Search among crystals that contain lutetium for a target electron mean free path at 300 K

Runs with r2SCAN in the unnamed plane-wave code are used to find a crystal with an electron mean free path at 300 K of 8.0 nm, within 0.3 nm. There are 11 crystals that contain lutetium to choose from, and they are calculated one at a time. Previous calculations provide the Drude plasma energy of all candidates. The table below lists them.

<table>
<tr><th>candidate</th><th>Drude plasma energy (eV)</th></tr>
<tr><td>Lu2AlSi2 (Immm)</td><td>4.5</td></tr>
<tr><td>LuAl2 (cubic Laves)</td><td>4.3</td></tr>
<tr><td>LuH2 (fluorite)</td><td>5.3</td></tr>
<tr><td>Lu3MgO (Pm-3m)</td><td>3.4</td></tr>
<tr><td>LuS (rock salt)</td><td>7.4</td></tr>
<tr><td>Lu3Sb2S (P-3m1)</td><td>3.5</td></tr>
<tr><td>LuAu2 (I4/mmm)</td><td>5.2</td></tr>
<tr><td>Lu4O (Pm-3m)</td><td>3.9</td></tr>
<tr><td>LiLu (CsCl type)</td><td>4.1</td></tr>
<tr><td>LuIn3 (Cu3Au type)</td><td>6.8</td></tr>
<tr><td>Lu2Y2O (P4/mmm)</td><td>3.5</td></tr>
</table>

Within crystals that contain lutetium, the electron mean free path at 300 K is mostly longer where the Drude plasma energy is higher. This rule from earlier results directs the search. The first run is for Lu2Y2O. It gives 1.9 nm. The value is below the target. The next candidate should have a higher Drude plasma energy. LuAu2 has 5.2 eV, and it gives 19.8 nm. By a straight line through the last two points, the target lies near a Drude plasma energy of 4.1 eV. Of the candidates left, LiLu is closest, with 4.1 eV. It yields 6.8 nm. A linear estimate gives about 4.2 eV for the Drude plasma energy. Among the remaining crystals, LuAl2 at 4.3 eV is nearest. It gives 8.0 nm. At 8.0 nm, LuAl2 is within the tolerance. The search stops here.